Calculations with PET-OMat-S in UPET are used to search 9 crystals that contain tantalum for one whose longitudinal speed of sound comes to 3.87 km/s, allowing a deviation of 0.07 km/s, with one candidate calculated at a time. For all candidates the mean atomic mass is known in advance, as the following table shows.

| candidate | structure | mean atomic mass (u) |
|---|---|---|
| TaRuN | P4/nmm | 98.68 |
| TaMnFe | Amm2 | 97.24 |
| Ta2Ag | CdI2 type | 156.59 |
| TaWMo2N4 | P3m1 | 76.59 |
| Ta2W3CN4 | P3m1 | 98.15 |
| TiTa8AlC6 | P-6m2 | 99.66 |
| TaMo3N4 | R-3m | 65.60 |
| Ta2Ni | I4/mcm | 140.20 |
| TaAlCoRu | P4mm | 91.98 |

The choice of candidates is guided by earlier results for crystals that contain tantalum, in which the longitudinal speed of sound is mostly lower where the mean atomic mass is higher.

Starting with Ta2W3CN4, the calculation gives a longitudinal speed of sound of 6.24 km/s. Since this is too high, a crystal with a higher mean atomic mass is taken next: Ta2Ag, with a mean atomic mass of 156.59 u, which gives 3.83 km/s. The target is met by Ta2Ag, whose value of 3.83 km/s was reached after two runs.